### Finding a crystal with a specified maximum zone-centre phonon frequency without LO shift among crystals that contain mercury

The question is which of 14 crystals that contain mercury has a maximum zone-centre phonon frequency without LO shift of 376.71 cm⁻¹, within 20.00 cm⁻¹. The maximum zone-centre phonon frequency without LO shift is calculated for one candidate at a time with PET-OMAD-S in UPET. From earlier calculations, mean nearest-neighbour distance is available for every candidate and is given in the table below.

```
candidate,structure,mean nearest-neighbour distance (Å)
AgAuHgSiSe4,I-4,2.426
Hg2PbTe2Se,Imm2,2.796
Na2HgO2,I4/mmm,2.117
MgCdHgS3,P3m1,2.488
HgAl2Se4,I-4,2.441
Mg3Hg4Se5S2,R3m,2.563
ZnHgSe2,P3m1,2.496
HgSnTeSe,R3m,2.941
Mg2BeHg2Te5,R3m,2.691
Ti3Hg,Pm-3n,2.634
Zn2Hg2TeS3,P3m1,2.436
HgPb2TeS2,P3m1,2.731
MgHgO2,Pmmn,2.107
NaHg3,Cu3Au type,3.201
```

Among crystals that contain mercury, maximum zone-centre phonon frequency without LO shift mostly falls as mean nearest-neighbour distance rises according to earlier results. This trend was used to pick the next candidate.

The search begins with Zn2Hg2TeS3. Its maximum zone-centre phonon frequency without LO shift comes out as 317.33 cm⁻¹. Too low a value is obtained, so the search moves to a smaller mean nearest-neighbour distance. AgAuHgSiSe4, at 2.426 Å, gives 382.80 cm⁻¹. The search therefore stops here, since this is the crystal that was sought.